**TaNb3C4 (Cmmm): biaxial strain in the (001) plane required for a target in-plane stress**

The task is to find the biaxial strain in the (001) plane that brings the in-plane stress of TaNb3C4 (Cmmm) to -6.51 GPa, within 1.00 GPa, with MACE-MPA-0 calculations in MACE 0.3.16. Runs could be performed at -2, -1, +1 and +2 % and at no other settings.

The first run, at +2 %, gives 11.65 GPa.

Since more stretching needs more tensile stress and the present value is too high, -1 % is the natural next setting. It yields -6.63 GPa.

The search thus ends after two runs, the target of -6.51 GPa being met within the tolerance.

Interpolation between the runs puts exactly -6.51 GPa at about -0.98 %.